Exercise: at which strain along [001] under uniaxial stress does the minimum direct gap of HfWO5 (C2/m) reach 2.12 eV, within 0.01 eV? We answer this with calculations using PBEsol in VASP 6.6.1. A calculation is possible at -0.5, 0, +0.5 and +1 %, but at no other setting.

Start with 0 %. The calculation returns 2.06 eV. Too low. With one point we cannot tell which way to move. So we try +1 %. The result is 2.12 eV. The result lies within the tolerance. We are done after two runs.